Using CP2K with PBE, we looked for the biaxial strain in the (001) plane at which WMoO6 (Fm-3m) attains a strain normal to the plane of 0.388 %, accepting results within 0.040 %. Runs are available at -2.4, -1.2, +1.2 and +2.4 % and at no other settings.

At +2.4 %, the starting point, the result is -0.164 %. The value so far is too low. Since a crystal that is stretched in a plane usually gets thinner across it, the next run moved to +1.2 %, which gave -0.051 %. A straight line through the last two runs reaches the target at about -3.5 %. The nearest available setting is -2.4 %, which gives 0.577 %. The linear estimate based on the last two runs is about -1.3 %. Running at -1.2 %, the nearest setting on offer, gives 0.410 %. This is close enough to 0.388 % to satisfy the tolerance, and the search stops at this point.

The runs are gathered below, in the same order in which they were performed.

```
strain (%)  normal strain (%)
2.4                    -0.164
1.2                    -0.051
-2.4                    0.577
-1.2                    0.410
```